For AlInP2 (P-4m2), the strain along [110] under uniaxial stress is sought at which the transverse strain comes to -0.27 % within 0.03 %. The runs use PBE in VASP. Calculations are available only at the following settings: -1, -0.5, +0.5 and +1 %.

The first run, at -0.5 %, gives 0.17 %. The result is too high, and because a crystal that is stretched in one direction usually shrinks across it, the next setting is +1 %. It yields -0.33 %. The runs at -0.5 % and +1 % lie on either side of the target. At +0.5 %, in between, the value is -0.17 %. No available setting meets the target of -0.27 %. The results for the neighbouring settings +0.5 % and +1 % bracket it, but neither lies within the tolerance. The closest is +1 %, with -0.33 %. A straight line between the two results reaches the target at about +0.81 %.